## A wanted minimum optical phonon frequency among crystals of space group Immm that contain carbon

A minimum optical phonon frequency of 94.66 cm⁻¹ is wanted, within 5.00 cm⁻¹. The candidates are 12 crystals of space group Immm that contain carbon. Each is calculated in turn, with PET-OMat-S in UPET 0.3.1. Earlier calculations give the following values of bulk modulus for the candidates.

| candidate | bulk modulus (GPa) |
|---|---|
| Li3NiC4 | 69.2 |
| Hf2Ta3C5 | 277.3 |
| Ti2VCN2 | 274.3 |
| Ta4VC5 | 305.6 |
| Ta3Nb2C5 | 304.6 |
| Hf3CN2 | 247.6 |
| Ta2NbV2C5 | 292.1 |
| Zr3CN2 | 232.9 |
| Zr2VCN2 | 226.8 |
| HfTi2C3 | 244.9 |
| Ti3CN2 | 254.6 |
| Nb3CN2 | 277.5 |

Among crystals of space group Immm that contain carbon, a higher bulk modulus has mostly been found together with a lower minimum optical phonon frequency. The choice of candidates is guided by this.

1. The search begins with Zr2VCN2. It gives 139.96 cm⁻¹.
2. Too high a value is found. Next comes Nb3CN2, whose bulk modulus is higher, at 277.5 GPa. The result is 127.80 cm⁻¹.
3. This is too high. So a crystal with a higher bulk modulus is taken next: Ta3Nb2C5, with 304.6 GPa. It gives 85.89 cm⁻¹.
4. Too low a value is found. Next comes Ta2NbV2C5, whose bulk modulus is lower, at 292.1 GPa. The result is 95.00 cm⁻¹.

This is the crystal that was looked for, and the search ends.